We seek the strain along [0001] under uniaxial stress that brings the minimum direct gap of BN (P6_3/mmc) to 3.445 eV. The tolerance is 0.005 eV. Calculations use rev-vdW-DF2 in Quantum ESPRESSO 7.5. Calculations are available only at -2.4, -1.6, -0.8 and 0 %.

A first run at 0 % yields 3.506 eV. The search began at an end of the available settings. That result exceeds the target. The next candidate is -1.6 %, on the only side left. It yields 3.442 eV. This value is close enough to 3.445 eV. The search is complete after two runs. An interpolation between the runs places exactly 3.445 eV at about -1.525 %.